**Which pressure gives CuO (rock salt) the wanted lattice parameter a**

Question: at which pressure does the lattice parameter a of CuO (rock salt) reach 4.1227 Å, within 0.0050 Å? Answered by calculations with r2SCAN in VASP 6.6.1. Available settings for the runs: 0, 4, 8, 12 and 16 GPa. No other values can be run.

Run 1, at 0 GPa, gives 4.1923 Å. With the value too high, 4 GPa is taken next, since pressure usually shortens the lattice parameters. Obtained: 4.1661 Å. A linear estimate gives about 10.6 GPa. Run at 12 GPa, nearest possible: 4.1201 Å. The target was 4.1227 Å, and this result is within tolerance. Done.

Below is a list of each run from first to last.

<table>
<tr><th>pressure (GPa)</th><th>a (Å)</th></tr>
<tr><td>0</td><td>4.1923</td></tr>
<tr><td>4</td><td>4.1661</td></tr>
<tr><td>12</td><td>4.1201</td></tr>
</table>